This section reports on a search among 13 crystals of three elements for one with an elastic constant C44 of 101 GPa, with a tolerance of 5 GPa. Each candidate is calculated in turn with PET-OMAD-S in UPET. The mean nearest-neighbour distance of each candidate is known from earlier calculations and is listed below.

| candidate | structure | mean nearest-neighbour distance (Å) |
|---|---|---|
| ZrTi4N5 | R-3m | 2.123 |
| ScInN2 | P4/nmm | 2.224 |
| TiPtGe | half-Heusler | 2.562 |
| Ta3W2C5 | I4/mmm | 2.183 |
| MgPb2S3 | P-3m1 | 2.786 |
| Mg4ZnSb | R-3m | 2.749 |
| TiAlW2 | P4/mmm | 2.683 |
| TaBeSi | P6_3/mmc | 2.296 |
| ZrTaN2 | P-6 | 2.150 |
| Al2NiCu | Heusler | 2.514 |
| YSc2N3 | I4/mmm | 2.211 |
| Hg5Te4Se | I4/mmm | 2.898 |
| BaMg2Si2 | I4/mmm | 2.772 |

Earlier results for crystals of three elements show that those with a larger mean nearest-neighbour distance mostly have a lower elastic constant C44, and this guides the choice of candidates.

The first candidate is TiPtGe, whose elastic constant C44 comes out as 78 GPa.

The last result is too low, so a crystal with a smaller mean nearest-neighbour distance was taken next: Al2NiCu, with a mean nearest-neighbour distance of 2.514 Å. It gave 98 GPa.

This crystal is therefore the one sought, and the search is concluded after two runs.